The task: find one of 9 crystals of three elements whose band gap is 1.3 eV, within 0.1 eV. We calculate candidates one by one with TASK in GPAW. r2SCAN provides the relaxed structures. The calculations here start from them.

The mean atomic mass of every candidate is already known. The table lists it.

| candidate | structure | mean atomic mass (u) |
|---|---|---|
| SrMnO3 | P6_3/mmc | 38.1 |
| Al2AsP | P3m1 | 40.0 |
| LiGaS2 | I-42d | 35.2 |
| In3AsP2 | Imm2 | 80.2 |
| LiZnSb | P6_3mc | 64.7 |
| Al2Ga3As5 | Imm2 | 63.8 |
| HgCdTe2 | Pmc2_1 | 142.1 |
| Sc2Si2O7 | C2/m | 23.5 |
| Al3InAs4 | I-42m | 61.9 |

For crystals of three elements, earlier results link the two properties: when the mean atomic mass is higher, the band gap is mostly smaller. We choose candidates with this in mind.

First we calculate Al3InAs4. We get 2.5 eV. The result lies above the target. The next candidate needs a higher mean atomic mass. We take In3AsP2 (80.2 u) and get 1.3 eV. This crystal meets the target. No further calculation is needed.